Dependence of the density of TiTaNb2N4 (P4/mmm) on the pressure

At what pressure does the density of TiTaNb2N4 (P4/mmm) come to 9.24 g/cm³, within 0.01 g/cm³? To find out, calculations were run with PET-OMat-S in UPET. Calculations are available only at the settings 0, 1.5, 3, 4.5 and 6 GPa.

A first calculation at 0 GPa gives a value of 9.15 g/cm³.

At this stage the value was too low. It is known that pressure raises the density. The search therefore turned to 3 GPa, and the result was 9.24 g/cm³.

This is close enough to the target of 9.24 g/cm³, and the search stops.